The aim is to find, among 8 crystals that contain aluminium, one whose band gap equals 0.827 eV within 0.100 eV. Candidates are calculated one at a time with LDA, using CP2K 2026.2. Structural relaxation had been carried out with rVV10 before the present calculations. The table below gives the known mean atomic mass for every candidate.

```
candidate  structure  mean atomic mass (u)
AlB3P2N2        Pmm2                    19
AlB2N3          Amm2                    15
AlB3As2N2       Pmm2                    30
AlB3Sb2N2       Pmm2                    41
AlGa2B2N5       Imm2                    26
Al2Ge2Te5      P-3m1                    93
AlB3N4          C2/m                    14
Al4B4PN7          Pm                    18
```

Earlier results for crystals that contain aluminium show that those with a higher mean atomic mass mostly have a smaller band gap. This guides the choice of candidates.

1. The calculation begins with AlB2N3 and yields 2.582 eV.
2. This is above the target, so a crystal with a higher mean atomic mass is next: AlB3Sb2N2, with 41 u. It gives 0.000 eV.
3. Linear estimation from the last two results points to a mean atomic mass of about 33 u. We take AlB3As2N2, whose mean atomic mass of 30 u is the closest available, and obtain 0.000 eV.
4. Being below the target, the result calls for a lower mean atomic mass. The next candidate, Al4B4PN7 at 18 u, gives 0.292 eV.

The results indicate that the wanted crystal should have a mean atomic mass between 15 u and 18 u, in line with the rule used to select candidates. None of the candidates not yet computed lies in this range. The closest value obtained was 0.292 eV, for Al4B4PN7, with 0.827 eV as the target. The search comprised four runs in total.